This section asks which of 10 films with (10-10) faces that contain oxygen reaches an ionisation energy of 6.24 eV, to within 0.06 eV. Candidates are calculated one by one with PBE in GPAW. The candidates are listed below together with their mean nearest-neighbour distance. Each value is taken from earlier calculations.

```
candidate	crystal structure	film	mean nearest-neighbour distance (Å)
MgZn3O4(10-10)	–	11 Å, Mg at the surface	1.95
K2Si2Pb2O7(10-10)	P-3	5.0 Å	1.88
Zn3CdO4(10-10)	–	11 Å, Cd at the surface	2.00
ScAl3O6(10-10)	P-3m1	8.2 Å	1.86
Zn3Se2O(10-10)	–	10 Å, O at the surface	2.22
ZnO(10-10)	wurtzite	8.5 Å	1.92
HfSiO4(10-10)	P6_3mc	5.1 Å	1.71
Zn3NiO4(10-10)	–	11 Å, Ni at the surface	1.94
KAlMo2O8(10-10)	P-3m1	9.7 Å	1.82
AlAuO2(10-10)	P6_3/mmc	12.7 Å	1.97
```

Earlier results for films with (10-10) faces that contain oxygen point to a relation between mean nearest-neighbour distance and ionisation energy. A larger mean nearest-neighbour distance mostly comes with a lower ionisation energy. The search is guided by this relation. The first calculation is for K2Si2Pb2O7(10-10). It yields an ionisation energy of 4.77 eV. A result that is too low calls for a smaller mean nearest-neighbour distance. The candidate HfSiO4(10-10) has 1.71 Å. It yields 7.59 eV. A straight line through the last two points indicates a mean nearest-neighbour distance of about 1.79 Å, and KAlMo2O8(10-10), whose mean nearest-neighbour distance of 1.82 Å is the nearest among the rest, returns 6.33 eV. Line through the last two results: mean nearest-neighbour distance ≈ 1.83 Å. Nearest candidate left is ScAl3O6(10-10) at 1.86 Å. It gives 6.25 eV. This crystal is therefore the one that was sought.